Search over pressure for a target density in TaCo3 (R-3m)

The aim here is to find the pressure at which TaCo3 (R-3m) has a density of 13.33 g/cm³, within 0.03 g/cm³. The density was calculated with PBEsol in VASP. The setting can take only the values 0, 5, 10 and 15 GPa, and no other values were available for the calculations.

A first run at 0 GPa gives 12.88 g/cm³. Our value is too low. We know that pressure raises the density, so the next setting to try is 10 GPa, and it yields 13.33 g/cm³. This is within the tolerance, so the search is complete.